## Search over biaxial strain in the (10-10) plane for a set mean nearest-neighbour distance in NbMo3N4 (P-6m2)

For NbMo3N4 (P-6m2), the question is which biaxial strain in the (10-10) plane gives a mean nearest-neighbour distance of 2.1604 Å, to within 0.0010 Å. It is answered with r2SCAN calculations in VASP 6.6.1. Only the following settings can be calculated: -2, -1, 0, +1 and +2 %.

The first run, at -2 %, gives 2.1487 Å. The value so far is too low. Since stretching a crystal usually moves its atoms apart, the next setting is 0 %, which gives 2.1723 Å.

By a linear estimate the target lies at about -1.0 %. The nearest setting is -1 %, and it returns 2.1606 Å. The search ends at -1 %: 2.1606 Å, within tolerance, after three runs.

For reference, the runs are tabulated here in the sequence in which they were made.

```
strain (%)	mean nearest-neighbour distance (Å)
-2	2.1487
0	2.1723
-1	2.1606
```